# Search among crystals that contain silver for a crystal with a given density of states near the Fermi level

Among 12 crystals that contain silver, a crystal with a density of states near the Fermi level of 0.231 states/eV per atom, within 0.020 states/eV per atom, was sought. Candidates were calculated one after another using optB88-vdW in CP2K 2026.2. All structures used here had been relaxed beforehand with r2SCAN.

Values of mean atomic mass, available in advance for all candidates, are listed here.

| candidate | structure | mean atomic mass (u) |
|---|---|---|
| InAg7AuSn | Pm | 119 |
| CuAgPt2 | P4/mmm | 140 |
| LiAgAuSn | F-43m | 108 |
| In2Ag | P4/mmm | 113 |
| In2Ag2Au3Sn3 | Pm | 139 |
| Y4InAgHg2 | R-3m | 122 |
| Ag2HN | R3m | 58 |
| InAg | C2/m | 111 |
| ZnCuAgPt | Pmm2 | 108 |
| AgPtBi2 | P-3m1 | 180 |
| AgAuPd4Sn4 | Pm | 121 |
| AgB | P6_3/mmc | 59 |

Earlier results for crystals that contain silver showed that those with a higher mean atomic mass mostly had a higher density of states near the Fermi level. This guided the choice of candidates. The first calculation, for CuAgPt2, gave 0.799 states/eV per atom. The value was too high. The search moved to a lower mean atomic mass with AgB (59 u), which gave 0.228 states/eV per atom. This crystal was within the tolerance of the target, and the search ended after two runs.